Which biaxial strain in its plane gives C (single layer) the wanted mean nearest-neighbour distance

To find the biaxial strain in its plane at which the mean nearest-neighbour distance of C (single layer) is 1.4245 Å, within 0.0010 Å, I ran a series of calculations with r2SCAN in GPAW 26.7.0. Bear in mind that the calculations can be set up at -1, -0.5, 0, +0.5 and +1 % and at no other settings.

The first setting was -1 %, with a result of 1.4032 Å. Since the value was too low and stretching a crystal usually moves its atoms apart, the sensible next step was 0 %. It gave 1.4173 Å. Drawing a straight line through the last two results puts the target at roughly +0.51 %. The closest setting I could use was +0.5 %, and there the result was 1.4244 Å. Since this lies within the tolerance, the search was complete after three runs.

To keep things in one place, I have collected all of those runs below, in the order they were made.

| strain (%) | mean nearest-neighbour distance (Å) |
|---|---|
| -1 | 1.4032 |
| 0 | 1.4173 |
| 0.5 | 1.4244 |